# Worked solution: matching the lattice parameter a of LiRh2As (Heusler) by choice of pressure

Question: for which pressure is the lattice parameter a of LiRh2As (Heusler) equal to 5.8902 Å, within 0.0060 Å? I settle it with calculations at the PET-OMat-S level in UPET 0.3.1. I can only carry out calculations at 0, 3, 6 and 12 GPa and at no other setting.

The first run, at 0 GPa, gives 5.9296 Å.

With the value too high, I use the fact that pressure usually shortens the lattice parameters and pick 3 GPa next. This gives 5.8932 Å. This satisfies the tolerance, so no further run is needed.